### Which of the crystals that contain sulfur has the effective hole mass we need

The question for this entry: which of 11 crystals that contain sulfur has an effective hole mass of 0.818 mₑ, within 0.030 mₑ? We calculate the effective hole mass with PBE in GPAW, one candidate at a time.

Before starting, it helps to have the minimum direct gap of each candidate at hand. These values come from earlier calculations:

```
candidate    structure  minimum direct gap (eV)
LiNbS3             R3c                     0.99
Ga4Te2SeS           Pm                     1.19
Al2Cu2Se3S          C2                     1.02
Li4SiGeS6           Cm                     2.43
Ba4Se3S          Pm-3m                     2.01
NaNbS2        P6_3/mmc                     1.37
Zn5PbS6           P3m1                     1.28
YAgSO             Pmm2                     1.16
CdS           wurtzite                     1.10
Mg3Zn2Be3S8       C2/m                     1.83
Ge4SnTe4S           Cm                     0.39
```

Among crystals that contain sulfur, a larger minimum direct gap mostly goes with a larger effective hole mass, according to earlier results. This tells us where to look first.

We start with NaNbS2, which gives 0.654 mₑ. Too low. The next candidate is Mg3Zn2Be3S8, with a larger minimum direct gap of 1.83 eV, and it gives 0.801 mₑ. This is close enough to the target of 0.818 mₑ, and the search ends with this crystal after two runs.